Among 11 potassium vacancies, a crystal is sought whose defect formation energy is 4.68 eV, to within 0.20 eV. For this purpose the defect formation energy is calculated candidate by candidate with PBE using GPAW 26.7.0.

For each candidate, the maximum shift of a host atom has already been calculated. The values are given below.

| candidate | crystal structure | defect | max. shift of a host atom (Å) |
|---|---|---|---|
| K2NaCl3 | P-3m1 | K vacancy, cell of 23 atoms | 0.115 |
| K4Li2AsP | Amm2 | K vacancy (site 2 of 2), −3% biaxial strain in the (001) plane, cell of 31 atoms | 0.657 |
| KAgGeF6 | F-43m | K vacancy, cell of 35 atoms | 0.212 |
| K2TiF6 | P-3m1 | K vacancy, cell of 26 atoms | 0.256 |
| KBiF6 | Ia-3 | K vacancy, cell of 31 atoms | 0.118 |
| KInS2 | R-3m | K vacancy, cell of 27 atoms | 0.123 |
| K2CaC2O6 | R-3m | K vacancy, cell of 32 atoms | 0.311 |
| K4ZnP2 | R-3m | K vacancy (10-fold site), cell of 27 atoms | 0.398 |
| KCaCO3F | P-6m2 | K vacancy, cell of 27 atoms | 0.253 |
| KNaCl2 | R-3m | K vacancy, cell of 27 atoms | 0.139 |
| KNa2AuO2 | Pnnm | K vacancy, cell of 23 atoms | 0.160 |

Among potassium vacancies, earlier results indicate that the defect formation energy is mostly lower where the maximum shift of a host atom is larger. The candidates are selected with this in mind.

The calculation is first performed for the K vacancy in K4Li2AsP, yielding a defect formation energy of 1.24 eV. This result is too low, so a crystal with a smaller maximum shift of a host atom is taken next: the K vacancy in K4ZnP2, with a maximum shift of a host atom of 0.398 Å. It gives 1.59 eV. Since the value falls short of the target, a candidate with a smaller maximum shift of a host atom is chosen, namely the K vacancy in KNaCl2 (0.139 Å). The calculation yields 4.96 eV. A straight line through the last two points meets the target at a maximum shift of a host atom of about 0.161 Å. The candidate nearest to this among those left is the K vacancy in KNa2AuO2 (0.160 Å), which gives 2.50 eV. The search closes without a crystal being identified. From the values computed so far and from the guiding rule, a maximum shift of a host atom between 0.139 Å and 0.160 Å is indicated for the sought crystal. No candidate that remains untried lies within this range. The nearest value, 4.96 eV, was found for the K vacancy in KNaCl2.